Which of 10 crystals that contain sulfur comes to a band gap of 2.14 eV, give or take 0.10 eV? To find out, G0W0@PBEsol calculations in VASP 6.6.1 are run for one candidate at a time. All structures were first relaxed with PBEsol, and the properties were then calculated on those geometries. What is known beforehand is the mean atomic mass of each candidate, as given below.

| candidate | mean atomic mass (u) |
|---|---|
| ScTlSeS (P2/m) | 90.09 |
| Rb2S (antifluorite) | 67.67 |
| BaS (NiAs type) | 84.70 |
| CuBS2 (I-42d) | 34.62 |
| Ti2AlTlS6 (Pmm2) | 51.95 |
| NaPt2S3 (R-3m) | 84.89 |
| PbS (rock salt) | 119.63 |
| ZrHfS4 (P-4m2) | 66.33 |
| Na2S (antifluorite) | 26.01 |
| Zn3CdSe3S (R3m) | 72.19 |

The choice is guided by earlier results for crystals that contain sulfur, in which the band gap mostly falls as the mean atomic mass rises.

1. The search opens with PbS, for which the result is 0.62 eV.
2. Since the result lies below the target, the next candidate should have a lower mean atomic mass. The crystal NaPt2S3, with 84.89 u, gives 1.72 eV.
3. A linear estimate through the previous two points places the target at a mean atomic mass near 71.63 u. Of the untried candidates, Zn3CdSe3S with 72.19 u lies closest and comes out at 1.98 eV.
4. Following a straight line through the last two results, the target should lie at a mean atomic mass of about 64.37 u. The nearest candidate still available is ZrHfS4, with 66.33 u, and it gives 1.34 eV.
5. For ZrHfS4 the result departed from the target against expectation, showing that the mean atomic mass is only part of the picture. The search carries on from here. To bring the result up, a crystal with a lower mean atomic mass is needed, and Ti2AlTlS6, with a mean atomic mass of 51.95 u, gives 2.15 eV.

This meets the target of 2.14 eV within the tolerance, so this crystal is the match, after five runs.